The task is to find, among 12 crystals of space group R-3m that contain oxygen, a crystal whose minimum optical phonon frequency is 225.0 cm⁻¹, allowing a deviation of 4.0 cm⁻¹. We calculate the candidates one after another with PBE in CP2K.

The following table gives the volume per atom for every candidate. These values were obtained in earlier calculations.

| candidate | volume per atom (Å³) |
|---|---|
| RbLuO2 | 16.8 |
| LiRhO2 | 9.9 |
| CuAg3O2 | 17.5 |
| AlAuO2 | 11.3 |
| LiCoO2 | 8.3 |
| LuTlO2 | 16.7 |
| LiCu3O2 | 13.2 |
| YCuO2 | 15.8 |
| CuRhO2 | 12.2 |
| LiAg3O2 | 17.0 |
| InCuO2 | 14.5 |
| InAg3O2 | 20.2 |

It helps to know a trend seen in earlier results for crystals of space group R-3m that contain oxygen: a larger volume per atom usually comes with a lower minimum optical phonon frequency. We rely on this trend when picking candidates.

Our starting candidate is LiAg3O2, whose minimum optical phonon frequency is found to be 58.0 cm⁻¹.

The result lies below the target. We therefore turn to LiCoO2, which has a smaller volume per atom of 8.3 Å³, and obtain 225.8 cm⁻¹.

This crystal therefore meets the target of 225.0 cm⁻¹, and the search is complete. It took two runs.